## Finding the isotropic strain that gives Ga2O3 (corundum) the wanted pressure

At what isotropic strain does Ga2O3 (corundum) reach a pressure of −14.61 GPa, within 0.50 GPa? To find out, I run calculations with PBE in the unnamed plane-wave code. The calculations can be set up at +0.75, +1.5, +2.25 and +3 %, and at no other settings.

The run at +0.75 % comes out at −4.26 GPa. So far the result is too high. It is known that compressing the lattice raises the pressure. That points to +1.5 % as the next setting, and it gives −8.07 GPa. Linearly, the last two runs point to about +2.79 %. The run at +3 %, as close as the settings allow, gives −14.49 GPa. With this result inside the tolerance, the search is complete after three runs.